## Density of Mn2AsBr (P3m1) as a function of pressure

Calculations with rVV10 in the unnamed plane-wave code were used to find the pressure giving Mn2AsBr (P3m1) a density of 4.68 g/cm³, within 0.04 g/cm³. No runs were possible between or beyond the listed settings, which were 0, 1, 2, 3 and 4 GPa.

A first run at 2 GPa gave 5.05 g/cm³. So far the value had been too high. It is known that pressure raises the density. On that basis 0 GPa was chosen next, and it gave 4.67 g/cm³. The value lay within the tolerance, which ended the search.